Finding a crystal with a target density among crystals of space group P6/mmm that contain zinc

We searched 9 crystals of space group P6/mmm that contain zinc for one with a density of 2.904 g/cm³, to within 0.080 g/cm³. Candidates were calculated one after the other with r2SCAN in GPAW 26.7.0.

The following table gives the known mean atomic mass of each candidate.

| candidate | mean atomic mass (u) |
|---|---|
| KZn9Co2 | 62 |
| Li2Zn | 26 |
| NaZn2 | 51 |
| ZnSb | 94 |
| LiZn2 | 46 |
| LaZn3Si2 | 65 |
| CaZn10Cd | 67 |
| Zn2Cd | 81 |
| LaZn2 | 90 |

The choice is guided by earlier results for crystals of space group P6/mmm that contain zinc: those with a higher mean atomic mass mostly also have a higher density. Starting with CaZn10Cd, we obtain a density of 6.658 g/cm³. Since the result is too high, we moved to a lower mean atomic mass and calculated Li2Zn (26 u), obtaining 2.894 g/cm³. That matches the target of 2.904 g/cm³, so this is the crystal sought, found after two runs.